Target: a band gap of 1.2 eV within 0.1 eV, among 14 crystals that contain zirconium. Each candidate is calculated in turn with vdW-DF3-opt1 in Quantum ESPRESSO 7.5. Earlier calculations provide the mean nearest-neighbour distance of every candidate, listed below.

```
candidate,structure,mean nearest-neighbour distance (Å)
Zr2TeSeS2,P2/m,2.64
ZrAlNi2,P6_3/mmc,2.50
BaSrZr2O6,I-42m,2.22
ZrHfO4,I4_1/a,2.06
ZrNiGe2,P4/nmm,2.56
ZrCuGe2,P4/nmm,2.60
ZrS3,P2_1/m,2.35
BaZrO3,I4/mcm,2.25
ZrNi2Sn,P6_3/mmc,2.60
ZrSeS,P2/m,2.60
SrZrO3,I4/mcm,2.19
MgZrN2,P3m1,2.08
ZrAl2Ru,F-43m,2.74
Zr2PtS6,P-31m,2.46
```

The choice is guided by earlier results for crystals that contain zirconium: where the mean nearest-neighbour distance is larger, the band gap is mostly smaller.

The search starts with BaZrO3, whose band gap comes out as 3.2 eV.

This is too high, so a crystal with a larger mean nearest-neighbour distance comes next: ZrAlNi2, with 2.50 Å. It gives 0.0 eV.

A straight line through the last two points calls for a mean nearest-neighbour distance of about 2.41 Å. Zr2PtS6, whose mean nearest-neighbour distance is 2.46 Å, comes nearest and gives 1.1 eV.

With the result inside the tolerance of the target, this crystal is the one sought. The search took three runs.